# Search among point defects in crystals that contain sulfur for a given change in volume per atom

Which of 12 point defects in crystals that contain sulfur has a change in volume per atom of -1.605 % within 0.200 % is determined by MACE-MPA-0 calculations in MACE, one candidate at a time.

The table lists the distance to the site's neighbours of the candidates, taken from earlier calculations.

| candidate | crystal structure | defect | mean distance to neighbours (Å) |
|---|---|---|---|
| SnSeS | C2 | Sb-doped, cell of 24 atoms | 2.94 |
| Zn2CdHgS4 | R3m | 6.25% P | 2.36 |
| ZnCdHgS3 | Cm | Se-doped, cell of 36 atoms | 2.65 |
| ScS | rock salt | N-doped, cell of 32 atoms | 2.30 |
| Mg3TeSeS | P3m1 | Sb-doped, cell of 24 atoms | 2.90 |
| Na3SbSeS3 | R3m | Mo-doped, cell of 32 atoms | 2.27 |
| PdPtS2 | Pmm2 | Sb-doped, cell of 32 atoms | 2.63 |
| CuIrGeS4 | Imma | Al-doped, cell of 28 atoms | 2.42 |
| Nb3S2O2 | Pm | 25% P | 2.46 |
| Mg2Cd4Se3S3 | P-3m1 | I-doped, cell of 36 atoms | 3.00 |
| SnPb3S4 | P4/mmm | Tl-doped, cell of 32 atoms | 3.13 |
| CaLa2S4 | I-42d | Na-doped, cell of 28 atoms | 3.08 |

The choice is guided by earlier results for point defects in crystals that contain sulfur: where the distance to the site's neighbours is larger, the change in volume per atom is mostly larger as well.

1. We start with Sb-doped PdPtS2, which gives 2.321 %.
2. This is too high, so a crystal with a smaller distance to the site's neighbours is next: Mo-doped Na3SbSeS3, at 2.27 Å. It gives -1.502 %.

The result is within tolerance, and the search ends with this crystal after two runs.